At what pressure does the lattice parameter a of TiVMoN3 (P3m1) come to 2.9465 Å, within 0.0010 Å? This is settled by calculations with UPET using PET-OMat-S. Calculations are available only at 0, 2, 4 and 6 GPa, so the answer has to be drawn from these settings.

At 0 GPa, the initial calculation yields 2.9530 Å.
The result so far was too high, and since pressure usually shortens the lattice parameters, the next run used 4 GPa, which gave 2.9392 Å.
On a linear estimate the target lies at about 1.9 GPa, and at 2 GPa, the nearest setting available, one obtains 2.9459 Å.
Since this meets the target of 2.9465 Å within the tolerance, the search ended here, having required three runs in all.

For reference, the table below lists every run discussed so far, arranged in the sequence in which it was performed.

\begin{tabular}{lr}
\hline
pressure (GPa) & a (Å) \\
\hline
0 & 2.9530 \\
4 & 2.9392 \\
2 & 2.9459 \\
\hline
\end{tabular}